Worked exercise: searching crystals of space group R3m that contain phosphorus for a given density

Exercise: search 14 crystals of space group R3m that contain phosphorus for a density of 3.9 g/cm³. The tolerance is 0.1 g/cm³. We calculate one candidate at a time with r2SCAN in the unnamed plane-wave code.

The table below gives the known mean atomic mass of every candidate.

```
candidate    mean atomic mass (u)
GaIn3As2P2                     78
Al5Sb3P2                       56
Ga5As3P2                       64
AlGaSbP                        62
Al5AsP3N                       32
Ga8As4P3N                      60
Al2GaInBP5                     40
Al3In2As2P3                    55
Ga2In3As3P2                    77
In5Sb3P2                      100
AlGa4As2P3                     55
AlGa3InP5                      51
Ga5As2PN2                      56
Ga7As6P                        69
```

Earlier results for crystals of space group R3m that contain phosphorus show a trend. Those with a higher mean atomic mass mostly have a higher density. We use this to guide the choice. A first calculation for GaIn3As2P2 yields a density of 5.1 g/cm³. This is too high. So we choose a crystal with a lower mean atomic mass: Al3In2As2P3, with 55 u. It gives 3.9 g/cm³. This is within the tolerance. So this crystal is the one we were looking for.